Effect of biaxial strain in the (0001) plane on the minimum optical phonon frequency of Sb (R-3m)

This search finds the biaxial strain in the (0001) plane that brings the minimum optical phonon frequency of Sb (R-3m) to 96 cm⁻¹, with a tolerance of 1 cm⁻¹. All runs were done with PBEsol in VASP. For this question, the choice is limited to -1.5, -1, -0.5 and 0 %, since those are the only settings at which runs are possible.

We start at -1.5 %. This gives 104 cm⁻¹.

Starting from an extreme setting, the first result was too high. Settings on that side are exhausted by definition, so we move inward to -1 %. The result there is 100 cm⁻¹.

A linear estimate from the last two runs puts the target near -0.50 %. We run at -0.5 %, the closest available setting, and get 96 cm⁻¹.

This falls inside the tolerance, so no further runs are needed. In total the search took three runs.